A screen of crystals of space group R3m that contain nitrogen for a chosen band gap

The task was to find a crystal with a band gap of 3.506 eV, within 0.100 eV, among 10 crystals of space group R3m that contain nitrogen. Calculations used HSEsol in VASP, one crystal after another. The geometries came from an earlier relaxation with r2SCAN. The mean atomic mass was already known for every candidate. It is listed below.

| candidate | mean atomic mass (u) |
|---|---|
| TiNbCN | 41.7 |
| YSc2Ga2N5 | 38.8 |
| GaB4N5 | 18.3 |
| ScB4N5 | 15.8 |
| YSc2In2N5 | 47.8 |
| NaCNO | 16.3 |
| Al2B3N5 | 15.6 |
| Sc3AlInN5 | 34.7 |
| YSc2Al2N5 | 30.3 |
| MgSnN2 | 42.8 |

The choice followed earlier results for crystals of space group R3m that contain nitrogen. In these, the band gap was mostly smaller where the mean atomic mass was higher. The first candidate was NaCNO. Its band gap came out as 5.888 eV. Too high. The next candidate needed a higher mean atomic mass. Sc3AlInN5 had 34.7 u and gave 1.915 eV. A linear estimate placed the target at a mean atomic mass of about 27.3 u. Among the remaining crystals, YSc2Al2N5 was closest at 30.3 u. It came out at 1.256 eV. YSc2Al2N5 moved the result away from the target, contrary to the rule. Other things besides mean atomic mass mattered. The search went on. Since the value is too low, the next candidate is GaB4N5, with a lower mean atomic mass of 18.3 u. Its result is 3.492 eV. This was the one. It met the target of 3.506 eV, and the search ended after four runs.